# The band gap of crystals of space group I4_1/amd that contain oxygen: finding a suitable crystal

In this exercise, the band gap of 10 crystals of space group I4_1/amd that contain oxygen is calculated candidate by candidate with optB88-vdW in SIESTA 5.4.2, until one is found at 4.5 eV within 0.1 eV. Earlier work has established the mean nearest-neighbour distance of all candidates. The values are as follows.

| candidate | mean nearest-neighbour distance (Å) |
|---|---|
| ZnCdO2 | 2.12 |
| ZrO2 | 2.09 |
| CaZnO2 | 2.12 |
| ScPO4 | 1.66 |
| YVO4 | 1.82 |
| ScAsO4 | 1.80 |
| NaLuO2 | 2.26 |
| HfO2 | 2.07 |
| MgZnO2 | 2.12 |
| HfSiO4 | 1.72 |

The choice is guided by a tendency seen in earlier results for crystals of space group I4_1/amd that contain oxygen: a larger mean nearest-neighbour distance mostly goes with a smaller band gap. The search starts at ScAsO4, whose calculated band gap is 3.1 eV. The value lies below the target, which points to a crystal with a smaller mean nearest-neighbour distance. For ScPO4, with 1.66 Å, the result is 4.5 eV. The result matches the target of 4.5 eV within the tolerance, so this is the crystal we were looking for.